The aim is to find the biaxial strain in the (010) plane at which the minimum optical phonon frequency of SiSn (Fmmm) reaches 54.79 cm⁻¹, within 0.60 cm⁻¹. Calculations with PBEsol in GPAW are used to answer this. Calculations are available only at -3.6, -2.4, -1.2 and 0 %, so the question can be answered only for these settings.

The search begins at 0 %, where the result is 65.54 cm⁻¹.
Because the opening run at the extreme end of the range already produced a value above the target, the search could move in one direction only. At -1.2 % the result was 62.97 cm⁻¹.
Although the last step went the right way, it fell short, so the next run is made further on at -2.4 %. It yields 58.67 cm⁻¹.
A straight line through the last two runs reaches the target at about -3.5 %. The nearest available setting is -3.6 %, which gives 54.42 cm⁻¹.
With this value inside the tolerance, no further runs are needed.